## Selecting from crystals that contain aluminium by minimum optical phonon frequency

The goal is a minimum optical phonon frequency of 68.78 cm⁻¹, within 5.00 cm⁻¹. We test 8 crystals that contain aluminium one by one, using r2SCAN+D3(BJ) in the unnamed plane-wave code.

The bulk modulus of the candidates, from earlier calculations, is listed below.

| candidate | structure | bulk modulus (GPa) |
|---|---|---|
| YScAlN3 | P3m1 | 209.81 |
| Al3Ga2InP6 | P31m | 88.19 |
| Al4Se3S | P3m1 | 31.82 |
| AlInCu2O4 | P-3m1 | 161.17 |
| Al4TeSeS2 | P3m1 | 30.85 |
| Al2AsP | R3m | 85.22 |
| AlN | wurtzite | 214.24 |
| Al4AsP3 | Cm | 89.05 |

Among crystals that contain aluminium, those with a higher bulk modulus mostly have a higher minimum optical phonon frequency, according to earlier results. The search uses this trend.

First, Al4AsP3: the minimum optical phonon frequency is 96.54 cm⁻¹. Too high, so a crystal with a lower bulk modulus is tried: Al2AsP, at 85.22 GPa, which gives 67.92 cm⁻¹. The result is close enough to 68.78 cm⁻¹, so this is the crystal looked for.